Looking among crystals that contain lead for one with a given formation energy

Out of 14 crystals that contain lead, which one has a formation energy of −2.631 eV/atom within 0.100 eV/atom? Candidates are calculated one at a time with r2SCAN in the unnamed plane-wave code to answer this.

For all candidates the mean atomic mass is known in advance, as shown in the following table.

```
candidate	mean atomic mass (u)
LiRePb2O6 (Fm-3m)	70
BaGe2PbO6 (P4/mmm)	59
Pb3TeSe2 (C2/c)	151
PbSe (CsCl type)	143
SiPb2O4 (I4/mmm)	72
Pb5SeS4 (C2/m)	124
NbAlPb2O6 (Amm2)	63
SrTi2PbO6 (Imm2)	49
ZnSnPb2Te4 (P2/m)	139
Ba4Zr2HfPbO12 (I4/mmm)	65
CaPb2 (Pnma)	151
Al2SnPbO6 (P4/mmm)	48
Ca3PbF8 (P4/mmm)	40
SnPb7 (P3m1)	196
```

Earlier results for crystals that contain lead show that those with a higher mean atomic mass mostly have a higher formation energy, which helps guide the choice of the next candidate.

For the first candidate, BaGe2PbO6, the calculated formation energy is −1.889 eV/atom.

That is too high, so the next candidate should have a mean atomic mass that is lower: Ca3PbF8, with 40 u. It gives −3.809 eV/atom.

From a straight line through the last two points, the target should lie at a mean atomic mass of around 52 u. SrTi2PbO6, at 49 u, is the closest of those left and gives −2.995 eV/atom.

Going by the results so far and the rule that guided the search, the crystal we want should have a mean atomic mass somewhere between 49 u and 59 u, but none of the candidates still untried falls in that range. The closest result came from SrTi2PbO6, at −2.995 eV/atom, so this is where the search ends after three runs.